We have 8 crystals that contain bismuth and want one whose effective electron mass is 0.52 mₑ, give or take 0.05 mₑ. The effective electron mass is calculated with LAK in VASP, one candidate at a time. Before these calculations, we relaxed all structures with r2SCAN+rVV10.

We already have the minimum direct gap for all candidates from earlier work, as follows.

<table>
<tr><th>candidate</th><th>structure</th><th>minimum direct gap (eV)</th></tr>
<tr><td>Ca2TaBiO6</td><td>Pmm2</td><td>2.424</td></tr>
<tr><td>Ba2TaBiO6</td><td>Pmm2</td><td>2.816</td></tr>
<tr><td>Sn3Bi6Te11Se</td><td>Cm</td><td>0.837</td></tr>
<tr><td>SnBiSbTe4</td><td>R-3m</td><td>0.591</td></tr>
<tr><td>TaSn2BiO6</td><td>Pmm2</td><td>2.172</td></tr>
<tr><td>CoBiS3</td><td>C2/m</td><td>0.964</td></tr>
<tr><td>PbBi2Te4</td><td>R-3m</td><td>0.972</td></tr>
<tr><td>TaPb2BiO6</td><td>Pmm2</td><td>1.914</td></tr>
</table>

Among crystals that contain bismuth, a larger minimum direct gap has mostly gone with a larger effective electron mass in earlier results, so that is our guide here. The first candidate is Ba2TaBiO6, and it gives 1.40 mₑ. Too high. Going to a smaller minimum direct gap, we tried TaPb2BiO6 (1.914 eV) and got 0.55 mₑ. That matches the target of 0.52 mₑ, so this crystal is our answer and the search is done.